### Minimum direct gap across crystals of two elements and choice of a crystal with the wanted value

Using VASP 6.6.1 with LAK, the minimum direct gap was computed candidate by candidate to find which of 13 crystals of two elements comes to 7.4 eV within 0.2 eV. All crystal structures were relaxed beforehand with r2SCAN. The mean atomic mass is already known for every candidate and is listed below.

```
candidate    structure  mean atomic mass (u)
Si13Ge              Cm                 31.27
ZrSe2           P2_1/c                 83.06
AlN          NiAs type                 20.49
RuO2          fluorite                 44.36
ZnS        zinc blende                 48.72
HfO2              C2/m                 70.16
TiO2              C2/m                 26.62
Al2O3             R-3c                 20.39
Nb2O5             Pmmn                 37.97
ZrO2            Pca2_1                 41.07
Si3Sn             C2/m                 50.74
NbO2            I4_1/a                 41.63
SnC             P6_3mc                 65.36
```

Earlier results for crystals of two elements show that those with a higher mean atomic mass mostly have a smaller minimum direct gap. This trend guided the choice of candidates.

The search opens with AlN, whose minimum direct gap comes out at 6.3 eV. Below target. Next is Al2O3, chosen for its lower mean atomic mass (20.39 u), with the result 7.5 eV. Hence this crystal is the one being looked for, and no further candidates need to be examined.